**Matching a wanted lattice thermal conductivity at 300 K in BN (zinc blende) by changing the pressure**

You want to know what pressure brings the lattice thermal conductivity at 300 K of BN (zinc blende) to 1040.13 W/(m K), give or take 10.00 W/(m K). I find out with PBEsol in ABINIT. Keep in mind that the setup allows 0, 4, 8, 12 and 16 GPa and nothing else.

My first run is at 0 GPa. It gives 888.23 W/(m K).
A value below the target came from the very first run, which used an extreme setting. Only the settings on the opposite side are left, and 8 GPa is tried next, giving 992.23 W/(m K).
A straight line through the last two results points to about 11.7 GPa. I run 12 GPa, the closest setting available, and it gives 1043.76 W/(m K).
This meets the target 1040.13 W/(m K) within the tolerance, so no further runs are needed.